We search for the biaxial strain in the (11-20) plane that brings the volume per atom of Al3Ga2Sb2As3 (R3m) to 25.695 Å³, within 0.050 Å³, using PBEsol calculations in VASP. Runs can be made at 0, +1, +2 and +3 % and at no other settings.

The run at 0 % comes first and gives 25.350 Å³.
Because stretching a crystal usually gives it more volume, a value that is too low points to the next setting, +2 %. It gives 26.047 Å³.
A straight line through the two latest results meets the target near +1.0 %, so +1 % is run next. It gives 25.683 Å³.
This lies within the tolerance, and the search is complete.